The mean nearest-neighbour distance of HgTe (zinc blende) is to reach 2.783 Å within 0.001 Å. The shear strain between [110] and [001] needed is found by calculations with Stillinger-Weber in LAMMPS 22 Jul 2025. Runs are possible only at 0, +1.5, +3 and +4.5 %.

The first run, at 0 %, gives 2.797 Å.

+3 % is tried next, as the first run, made at the outermost setting, came out too high and left settings on one side only. Result: 2.788 Å.

The last two runs, joined by a straight line, put the target near +4.7 %. At +4.5 %, the closest setting available: 2.783 Å.

That matches 2.783 Å within tolerance, and the search stops here, after three runs.